This entry determines, by PBEsol calculations in the unnamed plane-wave code, the uniaxial strain along z at which ZrS2 (CdI2 type) attains a minimum direct gap of 1.05 eV within 0.01 eV. Only the settings -3, -2.5, -1.5, -1, -0.5, 0, +0.5, +1, +1.5, +2, +2.5 and +3 % are open to calculation.

The run at +1.5 % comes first and gives 1.29 eV. The value is above the target. A single run does not tell me the direction, so I try +3 % next and get 1.34 eV. Since the last step led away from the target, the next run is at +1 %, on the other side. It gives 1.27 eV. That moved toward the target without reaching it. I continue in the same direction to 0 % and get 1.22 eV. The linear estimate through the last two points is -3.40 %. Taking the nearest available setting, -3 %, I obtain 1.02 eV. On a straight line through the last two runs the target lies at about -2.55 %, so I go to -2.5 %, the nearest setting on offer. It gives 1.05 eV. The result falls inside the tolerance, and I stop the search at this point.